At what share of Al replaced by Sc does the formation energy of YAl3O6 (R3) come to -3.51 eV/atom, within 0.02 eV/atom? To answer this, we ran calculations with r2SCAN+rVV10 in the unnamed code at a sequence of settings. The calculations could only be carried out at 0, 33.3, 66.7 and 100 %, so the answer has to be read from these settings.

We began at 0 % and obtained -3.43 eV/atom. After the first run, made at an extreme of the range, came out too high, the direction of the search was fixed, and the following run at 66.7 % produced -3.68 eV/atom. A straight line through the last two runs reaches the target at about 21 %. The nearest available setting is 33.3 %, and the run there gave -3.51 eV/atom. Since this is within the tolerance, the search was complete.